We ask what pressure brings the minimum direct gap of MgPbTeSe (P3m1) to 1.579 eV, allowing a deviation of 0.030 eV. The answer is sought through calculations with G0W0@PBE in VASP 6.6.1. The geometries on which these values rest were obtained earlier by relaxation with PBEsol. The calculations, however, can be carried out only at the settings 0, 1.5, 3 and 4.5 GPa, and the answer must therefore be sought among these values.

At 0 GPa, the starting point, the result is 1.941 eV. The search began at an end of the available settings, where the result proved too high. With every remaining option on the opposite side, the natural next step was 3 GPa, and it produced 1.571 eV. With this value inside the tolerance, the search comes to an end. Interpolating between the runs, one would reach exactly 1.579 eV at about 2.94 GPa.